For Ta2O5 (C2/c), I searched for the pressure that gives a minimum direct gap of 3.285 eV, within 0.004 eV. The runs used vdW-DF-cx in SIESTA 5.4.2. At the moment the only settings I can compute are 0, 2, 4 and 6 GPa.

I started at 2 GPa. That gives 3.341 eV.

That lies above the target. A second run at 0 GPa was needed to find the direction. It gives 3.286 eV.

This one is within the tolerance. The search is finished.